### Selecting a crystal with a target minimum direct gap from crystals that contain magnesium

Among 8 crystals that contain magnesium, the aim was to find one with a minimum direct gap of 2.6 eV within 0.1 eV. The minimum direct gap was calculated for one candidate at a time with revPBE in Quantum ESPRESSO 7.5. The table below gives the mean nearest-neighbour distance for each candidate, as obtained in previous calculations.

| candidate | structure | mean nearest-neighbour distance (Å) |
|---|---|---|
| MgS | zinc blende | 2.484 |
| CaMgS2 | R-3m | 2.722 |
| SrMgS2 | R-3m | 2.790 |
| Mg2SeS | P3m1 | 2.517 |
| MgSiN2 | Pna2_1 | 1.841 |
| MgSiN2 | R-3m | 2.005 |
| MgSiN2 | I-42d | 1.855 |
| BaMgS2 | R-3m | 2.864 |

Among crystals that contain magnesium, earlier results showed that the minimum direct gap was mostly smaller where the mean nearest-neighbour distance was larger, and candidates were chosen accordingly.

For Mg2SeS, the first crystal calculated, the result was 2.8 eV.

As the last result was too high, the search moved to a larger mean nearest-neighbour distance and took CaMgS2 (2.722 Å), giving 3.5 eV.

Contrary to the expected trend, CaMgS2 gave a value further from the target, which showed that the mean nearest-neighbour distance was not the sole factor. The search was continued. As the last result was too high, the search moved to a larger mean nearest-neighbour distance and took BaMgS2 (2.864 Å), giving 2.7 eV.

This crystal was therefore the one sought, and the search ended.